Lattice parameter a of BaZrS3 (Pnma) as a function of share of Zr replaced by Hf

For BaZrS3 (Pnma), the share of Zr replaced by Hf is varied until the lattice parameter a is within 0.004 Å of 7.011 Å. All runs use PBEsol in VASP. The permitted settings are 0, 25, 50, 75 and 100 %. No other values can be requested.

A first calculation at 75 % gives 7.021 Å.

Since the result exceeds the target and one run cannot show the trend, 100 % is tried next. Result: 7.003 Å. Between 75 % and 100 %, which are neighbours in the set of settings, the result crosses 7.011 Å without coming within the tolerance. Closest: 100 %, 7.003 Å. Estimated position of 7.011 Å by linear interpolation: about 89 %.